# Finding a crystal with a chosen density among crystals that contain gold

Here 10 crystals that contain gold are checked one at a time for a density of 4.857 g/cm³, to within 0.200 g/cm³, using PBE+D3 in CP2K 2026.2. The candidates and their known mean atomic mass are as follows.

| candidate | structure | mean atomic mass (u) |
|---|---|---|
| Li2AuCl3 | P-3m1 | 52.9 |
| GaAuTe2 | R-3m | 130.5 |
| Cs2InAuBr6 | Fm-3m | 105.7 |
| Au4C3 | R-3m | 117.7 |
| Na2AuAs | Cmcm | 79.5 |
| RbAu | CsCl type | 141.2 |
| Ga2Au | antifluorite | 112.1 |
| AuSbSeS | R3m | 107.4 |
| AlAuCl4 | R-3m | 61.0 |
| AlAuBr4 | R-3m | 90.6 |

For crystals that contain gold, the mean atomic mass and the density have mostly risen together in earlier results. So we pick candidates with that in mind. For RbAu, the first candidate, the calculation gives 6.976 g/cm³. That is too high, so next is a crystal with a lower mean atomic mass. This is Au4C3, at 117.7 u, and it gives 13.356 g/cm³. With Au4C3 the result moved further from the target, so the mean atomic mass is only a rough guide. We continue. Since the result is too high, we turn to Li2AuCl3, which has a lower mean atomic mass (52.9 u). It gives 4.796 g/cm³. This is the crystal we were looking for, so the search stops here.